This search looks for the pressure that brings the lattice parameter a of InAs (zinc blende) to 6.089 Å within 0.006 Å, using VASP with r2SCAN+rVV10. The set of settings that can be run is fixed to 0, 1, 2, 3 and 4 GPa.

To begin, we calculate at 4 GPa. The result is 5.970 Å.

Running 3 GPa next gives 5.996 Å. This setting was chosen because the value was too low and pressure usually shortens the lattice parameters.

From the last two runs, a linear estimate lands at about -0.6 GPa. The closest setting we have is 0 GPa. There the value is 6.086 Å.

The result falls within the tolerance, which completes the search.